For Al2SbAs (Pmm2), the task is to tune the share of As replaced by P until the density is 3.4 g/cm³ to within 0.1 g/cm³. The calculations were done with PET-OMat-S in UPET 0.3.1. We can only run at 0, 33.3, 66.7 and 100 %, which means the closest match among those is the best we can report.

I started at 0 % and got 3.9 g/cm³. Since the first run used an extreme setting and its value was too high, the search can only move one way from there. The next run, with 33.3 %, gave 3.7 g/cm³. That was a step in the right direction but too small. At 66.7 %, further on, the result is 3.6 g/cm³. That moved the right way but not far enough, so the next run is further on, at 100 %. It gives 3.4 g/cm³. That sits within the tolerance of the target, so no further runs are needed. Total: four runs.